Searching among crystals of space group P4mm that contain platinum for a given elastic constant C44

Calculations with PET-OMat-S, carried out in UPET for one candidate after another, are used to find which of 15 crystals of space group P4mm that contain platinum has an elastic constant C44 of 30.1 GPa within 4.0 GPa.

Earlier calculations give the volume per atom of each candidate, as listed in the following table.

| candidate | volume per atom (Å³) |
|---|---|
| Al3NiCuPt | 13.37 |
| Al3NiPtRh | 13.44 |
| Fe2Pd3Pt3 | 14.78 |
| Au5Pt3 | 16.97 |
| Al2Ni2PtRu | 12.93 |
| Co3PtSi4 | 12.25 |
| Fe2PdPt | 13.86 |
| Ni3Pt2Ru3 | 13.19 |
| Al2CuPt | 14.56 |
| AlCoCuPt | 12.93 |
| Co3Pd3Pt2 | 13.86 |
| TiNiPtRu | 14.05 |
| MnFe2Pd5Pt2 | 14.57 |
| Fe5Co6CuPt2 | 12.07 |
| Fe5Ni2Pd2Pt | 12.56 |

Previous results for crystals of space group P4mm that contain platinum indicate that a larger volume per atom mostly comes with a lower elastic constant C44. Candidates are chosen with this in mind.

The search starts with TiNiPtRu. Its elastic constant C44 is 89.9 GPa. Above the target as it is, this result calls for a crystal with a larger volume per atom. The choice falls on Au5Pt3, with 16.97 Å³, which gives 31.4 GPa. This crystal is the one sought, and the search ends after two runs.